Search of crystals that contain zinc for a specified value of elastic constant C11

Calculations with SevenNet-l3i5 in SevenNet 0.13.0 are carried out on 13 crystals that contain zinc, one at a time, to find one with an elastic constant C11 of 80.51 GPa, within 8.00 GPa.

Values of the mean nearest-neighbour distance from earlier calculations are available for each candidate and are shown in the table below.

```
candidate   structure  mean nearest-neighbour distance (Å)
MgZnIn4O8       F-43m                                 2.10
ZnPbSe2          R-3m                                 2.82
Sc2ZnO4        spinel                                 2.07
ScZnInO4          R3m                                 2.05
SrZnO2           R-3m                                 1.97
MnZnTe2          P312                                 2.88
ZnBeS2          I-42d                                 2.18
Zn2GePbO6          R3                                 1.98
Mg3Zn2CdO6       P3m1                                 2.02
Zn5Te2Se2S        R3m                                 2.49
MgZnGe2O6          R3                                 1.92
Mg3Zn2O5         R-3m                                 2.14
MgZnSn2O6          R3                                 2.06
```

Among crystals that contain zinc, a larger mean nearest-neighbour distance has mostly been found together with a lower elastic constant C11 in earlier results, and the search is directed accordingly. The first candidate is ScZnInO4, whose elastic constant C11 comes out as 222.34 GPa. Since the result exceeds the target, the next candidate should have a larger mean nearest-neighbour distance. Zn5Te2Se2S, at 2.49 Å, is selected and yields 81.92 GPa. This crystal is therefore the one sought, and the search ends after two runs.